We wish to know the biaxial strain in the (001) plane at which the product of resistivity and mean free path of OsO2 (rutile) comes to 14.4 ×10⁻¹⁶ Ω m², give or take 0.2 ×10⁻¹⁶ Ω m². Calculations with PBEsol, carried out in VASP, will settle the question. The calculations can be carried out only at the following settings: 0, +1, +2 and +3 %.

The opening run is made at 0 %, and it returns 15.4 ×10⁻¹⁶ Ω m².

The opening run, at an extreme setting, gave too high a value. That leaves settings on a single side. Next is +1 %, with a result of 14.5 ×10⁻¹⁶ Ω m². This meets the target of 14.4 ×10⁻¹⁶ Ω m² within the tolerance, and the search ends after two runs.